A transverse speed of sound of 1.875 km/s, within 0.060 km/s, is sought among 8 crystals that contain lead. The transverse speed of sound of each candidate is obtained separately from a revTPSS calculation in VASP 6.6.1. The mean atomic mass of every candidate is already known and is listed below.

| candidate | mean atomic mass (u) |
|---|---|
| PbTe (rock salt) | 167.40 |
| HfPbO3 (cubic perovskite) | 86.74 |
| PbTiO3 (cubic perovskite) | 60.61 |
| SnPbTeS (P4/mmm) | 121.39 |
| PbZrO3 (cubic perovskite) | 69.28 |
| PbS (rock salt) | 119.63 |
| CsPbBr3 (cubic perovskite) | 115.96 |
| PbSe (rock salt) | 143.09 |

Earlier results for crystals that contain lead point to a tendency for the transverse speed of sound to be lower when the mean atomic mass is higher, and the search makes use of this.

The first candidate is PbZrO3, with a calculated transverse speed of sound of 3.209 km/s.

The value is too high, which points to a higher mean atomic mass. The next choice, SnPbTeS at 121.39 u, yields 1.975 km/s.

Since the result lies above the target, the next candidate should have a higher mean atomic mass. The crystal PbSe, with 143.09 u, gives 1.861 km/s.

The result lies within the allowed deviation from the target, and this crystal ends the search.